# Mg2Zn3SeS4 (R3m): adjusting biaxial strain in the (0001) plane to obtain a required mean nearest-neighbour distance

At which biaxial strain in the (0001) plane does the mean nearest-neighbour distance of Mg2Zn3SeS4 (R3m) reach 2.3636 Å, within 0.0010 Å? This is determined here through PBEsol calculations in VASP. Calculations are available only at the following settings: 0, +1.5, +3 and +4.5 %.

The run at 0 % returns 2.3542 Å. At this stage the result is too low. It is known that stretching a crystal usually moves its atoms apart. The search therefore moves to +1.5 %, where the value is 2.3637 Å. This meets the target within the tolerance. The search concludes after two runs. By interpolation, a value of precisely 2.3636 Å corresponds to roughly +1.48 %.